### Selecting one of the crystals of space group P3m1 that contain nitrogen by its volume per atom

The volume per atom is to be calculated with rVV10 in the unnamed plane-wave code, one crystal at a time, until one of 13 crystals of space group P3m1 that contain nitrogen is found with a value of 10.176 Å³, within 0.300 Å³.

The table gives the known mean atomic mass of all candidates.

\begin{tabular}{lr}
\hline
candidate & mean atomic mass (u) \\
\hline
Ga3B5P2N6 & 25.58 \\
AlGaSbN & 58.12 \\
Ga2IN & 70.09 \\
Al4In2Sb3N3 & 62.07 \\
GaB5PN5 & 18.73 \\
AlBPN & 20.69 \\
Ga2NCl & 47.23 \\
Ga2BrN & 58.34 \\
Al3Ga3Sb2N4 & 49.14 \\
AlBSbN & 43.39 \\
AlBAsN & 31.68 \\
Al4B2Sb3N3 & 44.74 \\
Al3GaSbN3 & 39.31 \\
\hline
\end{tabular}

Earlier results for crystals of space group P3m1 that contain nitrogen show that those with a higher mean atomic mass mostly have a larger volume per atom. This guides the choice of the next candidate.

1. The first run is for Ga2NCl and gives 19.979 Å³.
2. Because the last result exceeds the target, AlBPN is taken next for its lower mean atomic mass of 20.69 u. Its result is 12.736 Å³.
3. The value is too high, so the search turns to a lower mean atomic mass: GaB5PN5, at 18.73 u, gives 10.314 Å³.

This crystal is the one that was looked for, so the search ends here.